This workflow looks for the biaxial strain in the (010) plane that brings the density of Pt2SiGe (P2_1/m) to 12.27 g/cm³, with a tolerance of 0.02 g/cm³. The calculations use PBE in CP2K. Runs are available only at the following settings: -1.5, 0, +1.5 and +3 %.

A first run is made at 0 %. It gives 12.58 g/cm³. The current result is too high. Since stretching a crystal usually lowers its density, the next setting is chosen on the side that corrects this, which is +1.5 %. It gives 12.42 g/cm³. From the last two runs, a linear estimate puts the target at about +2.9 %. The run is made at +3 %, the nearest available setting, and gives 12.28 g/cm³. This value matches 12.27 g/cm³ within the tolerance, which ends the search.